### Finding the strain along [111] under uniaxial stress that gives Au3Pt (Cu3Au type) the wanted transverse strain

This memo records a search for the strain along [111] under uniaxial stress at which Au3Pt (Cu3Au type) reaches a transverse strain of −0.18 %, give or take 0.04 %. All runs use PBEsol in GPAW. Runs are available only at -1, -0.5, +0.5 and +1 %.

A first calculation at +1 % yields −0.39 %.

Status: the value is too low. From physics, a crystal that is stretched in one direction usually shrinks across it. I therefore ran −0.5 % next, which returned 0.20 %.

A linear estimate from the last two points puts the target near +0.47 %. I ran the closest setting, +0.5 %, and got −0.20 %.

This value is acceptable, and I stopped the search.